Screening crystals of three elements for a chosen band gap

We have 12 crystals of three elements, and we want the one whose band gap comes to 2.8 eV, give or take 0.2 eV. Each candidate gets its own PBE+D3(BJ) calculation in CP2K. One thing to keep in mind is that the structures were relaxed with PBEsol before these calculations were done.

Here is the mean atomic mass of each candidate, known before the search starts.

| candidate | structure | mean atomic mass (u) |
|---|---|---|
| InCuAg2 | I-4m2 | 98.53 |
| AlAsO4 | P3_121 | 27.65 |
| K3ZnH5 | I4/mcm | 20.86 |
| MgCd3Se4 | Cmmm | 84.68 |
| GaAu6Sb | Pmm2 | 171.66 |
| In2SbAs | R3m | 106.58 |
| La2ZnO4 | I4/mmm | 58.17 |
| Ca2SnO4 | Pbam | 37.55 |
| GaIn2Bi3 | C222 | 154.38 |
| KAuO2 | Cmcm | 67.02 |
| MgZnF4 | I4_1md | 27.61 |
| Cd2P3I | C2/c | 74.11 |

Earlier results for crystals of three elements show that those with a higher mean atomic mass mostly have a smaller band gap, and we use this to guide the choice.

Our first choice is KAuO2, and we get 1.5 eV. With the value below the target, MgZnF4 is tried next for its lower mean atomic mass of 27.61 u. The result is 4.7 eV. The linear estimate from the last two results is a mean atomic mass of about 51.01 u. We take La2ZnO4 (58.17 u), the closest one left, and get 0.4 eV. A straight line through the last two results puts the target at a mean atomic mass of about 41.11 u. Of the crystals left, Ca2SnO4 comes closest with 37.55 u, and it gives 2.9 eV. This is the one, so we stop the search here.